Here is a search problem. Which of these 12 crystals that contain silicon has a band gap of 2.77 eV to within 0.20 eV? We answer it with Quantum ESPRESSO at the PBE level, one candidate after another. Here is the formation energy of each candidate, taken from earlier calculations.

```
candidate      structure  formation energy (eV/atom)
ZrHfHg2Si2         P-3m1                       0.032
Hf3Si3N8            Imm2                      −1.053
Ga2SiO5             Pnma                      −2.162
Ta6AlSiC4          P-6m2                      −0.594
SiSn               I-4m2                       0.367
SiGeO4            P2_1/c                      −2.076
Si2Sn       antifluorite                       0.751
RbInSiO4            P6_3                      −2.113
SiGeO4            P6_3mc                      −2.124
ZrSiO4              R-3m                      −2.854
HfSi2O6             C2/c                      −3.026
CoNiSi2           Pmc2_1                      −0.531
```

To choose the next candidate, we use a trend from earlier results for crystals that contain silicon: where the formation energy is higher, the band gap is mostly smaller. Our first calculation is for CoNiSi2, and it gives a band gap of 0.00 eV. Being below the target, the result points to a lower formation energy. For Ga2SiO5 (formation energy −2.162 eV/atom), the calculation gave 3.19 eV. From the last two results, a straight line points to a formation energy of about −1.947 eV/atom. Among those left, SiGeO4 (P2_1/c) is closest with −2.076 eV/atom. The calculation gives 2.69 eV. This crystal fits the target, and the search is done.